Here, 9 crystals of space group R3c are candidates for an electronic permittivity of 4.6, with a tolerance of 0.1. Their electronic permittivities are calculated singly with PBEsol, run in VASP, until one fits. The table below lists the candidates together with their minimum direct gap, as obtained in earlier calculations.

| candidate | minimum direct gap (eV) |
|---|---|
| LiNbO3 | 3.50 |
| ScGaO3 | 3.93 |
| AlInS3 | 1.73 |
| MgTiO3 | 3.60 |
| CsGeF3 | 4.10 |
| HfZnO3 | 3.54 |
| ScInO3 | 2.82 |
| SrTiO3 | 2.05 |
| CaTiO3 | 2.86 |

In crystals of space group R3c, as earlier calculations show, a larger minimum direct gap mostly coincides with a lower electronic permittivity. The search takes this tendency as its guide.

The search starts with CsGeF3, which gives 2.6. The last result lies below the target, which points to a crystal with a smaller minimum direct gap. CaTiO3, at 2.86 eV, produces 5.9. The target should lie near a minimum direct gap of 3.35 eV, by a straight line through the last two results. LiNbO3 has 3.50 eV, the nearest value left. The calculation gives 5.5. Since the value is too high, the next candidate should have a larger minimum direct gap. ScGaO3, with 3.93 eV, gives 4.7. This crystal fulfils the requirement, and no further candidates need to be examined.